**How the thickness of a hydrogen-capped film with (110) faces can bring SiC (zinc blende) to a wanted ionisation energy**

To find out at which thickness of a hydrogen-capped film with (110) faces the ionisation energy of SiC (zinc blende) equals 5.307 eV to within 0.004 eV, a series of r2SCAN calculations was run in VASP. For the structures, I used geometries that had been relaxed earlier with PBEsol. Only the settings 6.2, 9.2, 12.3 and 15.4 Å were available for the runs.

At 15.4 Å, the first calculation gives 5.279 eV.

A value below the target was obtained in the first run, which used a setting at one end of the range. The search is therefore continued on the one remaining side, with 12.3 Å. The result is 5.287 eV.

Because the last step was in the right direction but too small, 6.2 Å was tried next, further along, and it gives 5.368 eV.

The target lies between the results at 6.2 Å and 12.3 Å, so the next run was made at 9.2 Å, between the two, and it gives 5.307 eV.

This meets the target of 5.307 eV within the tolerance, which brought the search to an end.